**Finding the biaxial strain in the (11-20) plane that gives AlGaO3 (R3c) the wanted minimum direct gap**

Question: which biaxial strain in the (11-20) plane brings the minimum direct gap of AlGaO3 (R3c) to 4.62 eV, within 0.03 eV? We use r2SCAN+D4 calculations in VASP to find out. The structures used here come from an earlier relaxation with PBEsol, which is another method. You can run the calculation at -2, -1, 0, +1 and +2 %, but at no other setting.

At -1 %, the first run gives 4.89 eV. Too high. With only one run, the direction is unknown. So we try -2 % next and get 4.96 eV. A straight line through the last two runs reaches the target at about +2.9 %. The nearest available setting is +2 %. It gives 4.44 eV. A linear estimate from the last two runs gives about +0.6 %. The nearest setting available is +1 %. There we get 4.61 eV. This lies within the tolerance. The search took four runs.